Which of 10 crystals that contain aluminium has a volume per atom of 14.10 Å³, within 0.30 Å³? The volume per atom is calculated with PET-MAD-S 1.6 in UPET, one candidate at a time. Candidates listed with their known mean atomic mass:

| candidate | mean atomic mass (u) |
|---|---|
| AlCu2Ru (P-3m1) | 63.8 |
| Al2GaAsN2 (I-4m2) | 37.8 |
| AlInPt (half-Heusler) | 112.3 |
| Sc2AlInN4 (R-3m) | 36.0 |
| TiAlN2 (I-42d) | 25.7 |
| AlPd (CsCl type) | 66.7 |
| TiAlWC (P6_3mc) | 67.7 |
| Li2ZnAl (F-43m) | 26.6 |
| ScAl3N4 (Pmm2) | 22.7 |
| AlIn3P2N2 (Imm2) | 57.7 |

In earlier results for crystals that contain aluminium, those whose mean atomic mass is higher mostly have a larger volume per atom. The selection follows this rule, restricted to crystals that contain aluminium. A first calculation for AlIn3P2N2 yields 19.03 Å³. The result exceeds the target. Next is ScAl3N4, whose mean atomic mass is lower at 22.7 u, and it gives 11.37 Å³. A linear estimate through the last two points gives a mean atomic mass of about 35.2 u, so Sc2AlInN4, at 36.0 u, is next. It yields 10.86 Å³. The result for Sc2AlInN4 moved away from the target, against the rule of thumb, so the mean atomic mass is not all that counts. The search continues. The next candidate, Al2GaAsN2, has a higher mean atomic mass of 37.8 u and gives 14.05 Å³. This matches the target of 14.10 Å³ within the tolerance, so the crystal is the one looked for.